Among 9 crystals that contain nitrogen, we seek one whose band gap is 0.808 eV, to within 0.070 eV. Runs in ABINIT 10.8.3 with PBE give the band gap candidate by candidate. The crystal structures come from an earlier relaxation with PBEsol. The mean atomic mass of every candidate is already known:

| candidate | structure | mean atomic mass (u) |
|---|---|---|
| ScAlInN3 | Cm | 38.1 |
| Si3Pb3N8 | Pm | 58.4 |
| ZrNbN | P3m1 | 66.0 |
| HfN | rock salt | 96.2 |
| ZrGe2N4 | R3m | 41.8 |
| AlBN2 | R3m | 16.5 |
| ScIn2BN4 | Cm | 42.7 |
| TiMoN2 | Pmm2 | 43.0 |
| ScAlN2 | R-3m | 25.0 |

Earlier results on crystals that contain nitrogen guide the selection. Where the mean atomic mass is higher, the band gap is mostly smaller.

1. We start with TiMoN2. Its band gap comes out as 0.000 eV.
2. That is too low, so the next candidate has a lower mean atomic mass: ScAlN2, at 25.0 u. It gives 0.772 eV.

The value falls within the tolerance, which makes this the crystal the search looks for.